## Searching crystals of space group R-3 that contain oxygen for a target maximum lasting d-shell moment

The candidates are 12 crystals of space group R-3 that contain oxygen, and the target is a maximum lasting d-shell moment of 4.73 μB, within 0.20 μB. Calculations with PBEsol+DMFT in w2dynamics 1.1.5 on the bands of Quantum ESPRESSO 7.5 treat them one at a time. All structures were first relaxed with HSE06 and then used for these calculations. The DMFT results are for the paramagnetic state at 600 K.

Earlier calculations provide the maximum instantaneous d-shell moment of all candidates, as summarized below.

\begin{tabular}{lr}
\hline
candidate & max. instantaneous moment of a d shell (μB) \\
\hline
La2TiInO6 & 1.33 \\
MnSnO3 & 4.88 \\
ZrCoO3 & 2.90 \\
Ba2LaRuO6 & 2.70 \\
La2MgMnO6 & 3.12 \\
MgNiO3 & 1.17 \\
ZrNiO3 & 1.92 \\
La2MnCdO6 & 3.17 \\
La2InFeO6 & 4.72 \\
CoSnO3 & 2.91 \\
LiVO3 & 1.46 \\
MgTiO3 & 1.17 \\
\hline
\end{tabular}

For crystals of space group R-3 that contain oxygen, earlier results link a larger maximum instantaneous d-shell moment with a larger maximum lasting d-shell moment in most cases, which indicates where to look next. The search opens with La2MgMnO6, at 2.92 μB. Since the result falls short of the target, the next choice is La2InFeO6, whose maximum instantaneous d-shell moment of 4.72 μB is larger. It yields 4.69 μB. This is the crystal that matches 4.73 μB, found after two runs.